We look for the pressure that brings the lattice parameter c of Sm2TiAlO6 (P4/mmm) to 7.596 Å, with a tolerance of 0.003 Å. The calculations use MACE-MPA-0 as implemented in MACE 0.3.16. We can run calculations at 0, 1.5, 3 and 4.5 GPa, and at no other settings.

We start at 0 GPa, which gives 7.663 Å. It is well established that pressure usually shortens the lattice parameters. With the current value too high, the sensible next choice is 1.5 GPa, and it yields 7.640 Å. A linear estimate through the two most recent results points to about 4.4 GPa. At 4.5 GPa, the nearest setting available, we get 7.596 Å. With the result inside the tolerance around the target of 7.596 Å, the search is complete.